For SnSe2 (CdI2 type), the shear strain between [11-20] and [1-100] is varied until the mean nearest-neighbour distance equals 2.679 Å within 0.002 Å. Each run uses HSE06+D3 in VASP 6.6.1. Runs are possible only at the following settings: 0, +1.5, +3 and +4.5 %.

A first calculation at 0 % gives 2.699 Å. Because the starting setting lies at the edge of the range and its result is too high, the remaining settings all lie on one side. Of these, +1.5 % is run next and yields 2.688 Å. A straight line through the last two runs reaches the target at about +2.7 %. The nearest available setting is +3 %, which gives 2.678 Å. The result matches 2.679 Å within the tolerance. The search ends here.

The following table records each run in the sequence in which it was performed.

```
strain (%)  mean nearest-neighbour distance (Å)
0                                         2.699
1.5                                       2.688
3                                         2.678
```